There are 8 candidates, all crystals of space group P4mm that contain nitrogen. The goal is a formation energy of −1.367 eV/atom, with a tolerance of 0.020 eV/atom. Calculations use HSE06 in the unnamed plane-wave code, one crystal at a time.

Known values of the mean nearest-neighbour distance, from earlier calculations, are as follows:

```
candidate  mean nearest-neighbour distance (Å)
TiMoCN                                   2.109
Nb2V2CN3                                 2.044
Zr2Nb2CN3                                2.189
TiNbCN                                   2.136
TiVCN                                    2.035
Ti2Nb2CN3                                2.114
HfTiCN                                   2.180
Hf2Nb2CN3                                2.181
```

Earlier results cover crystals of space group P4mm that contain nitrogen. In these, the formation energy is mostly lower where the mean nearest-neighbour distance is larger. The search uses this as a guide.

Candidate one is TiNbCN. Result: −1.163 eV/atom. Too high. Hf2Nb2CN3, with a larger mean nearest-neighbour distance of 2.181 Å, comes next. It yields −1.336 eV/atom. A straight line through the last two results puts the target at a mean nearest-neighbour distance of about 2.189 Å. Of the remaining candidates, Zr2Nb2CN3 comes nearest, at 2.189 Å. It gives −1.353 eV/atom. The result matches −1.367 eV/atom. This crystal is the answer.